# Tuning the density of Nb2Ge2BiSb (P4mm) by share of Nb replaced by Ta

This search determines the share of Nb replaced by Ta that brings the density of Nb2Ge2BiSb (P4mm) to 10.75 g/cm³, within 0.10 g/cm³. Calculations use PBEsol and are performed in VASP. Runs are available only at the following settings: 0, 25, 50, 75 and 100 %.

Starting at 0 %, the result is 9.50 g/cm³. First run: boundary setting, value too low. Consequently only one direction is open. The next run, with 25 %, returns 10.13 g/cm³. Assuming a linear dependence between the last two runs gives 50 %. The closest setting available, 50 %, yields 10.75 g/cm³. This value lies within the tolerance around the target of 10.75 g/cm³, so the search stops here.